Starting from 9 crystals that contain carbon, candidates were calculated one by one with MACE-MPA-0 in MACE 0.3.16 to find one with a shear modulus of 115 GPa, within 3 GPa.

Values of the formation energy were available from earlier calculations for all candidates. They are collected in the table below.

| candidate | formation energy (eV/atom) |
|---|---|
| Ti2Cr2CN3 (Cmmm) | −0.9770 |
| ZrTaC (P3m1) | −0.5875 |
| NbMnC2 (P6_3/mmc) | −0.0155 |
| W6C5 (C2/m) | 0.1091 |
| HfTiNb2C4 (C2/m) | −0.7713 |
| Ti3W3C2N4 (P3m1) | −0.8170 |
| Zr2HfMoC2N2 (Cm) | −0.7596 |
| GeSe4C (Cc) | 0.2711 |
| Si3GeC2 (P2_1) | 0.1420 |

Candidates were chosen using a trend seen in earlier results for crystals that contain carbon, where a higher formation energy mostly came with a lower shear modulus.

The first calculation, for W6C5, gave a shear modulus of 97 GPa.

This was too low, so a crystal with a lower formation energy came next: NbMnC2, with a formation energy of −0.0155 eV/atom. It gave 114 GPa.

The search ended here, since this crystal was the one being looked for.